Finding the biaxial strain in the (0001) plane that gives TaNbAg2O6 (R3) the wanted density

The task is to find out at which biaxial strain in the (0001) plane the density of TaNbAg2O6 (R3) equals 7.923 g/cm³, within 0.020 g/cm³, using calculations with PBEsol in VASP 6.6.1. We can only run the calculations at the following settings: 0, +1.5, +3 and +4.5 %. Values in between are not available.

At 0 %, the first calculation gives 8.125 g/cm³. Our result is too high, so we need to move the setting. We know that stretching a crystal usually lowers its density. That points us to +3 %, which gives 7.911 g/cm³. This result is within the tolerance, and we are done after two runs.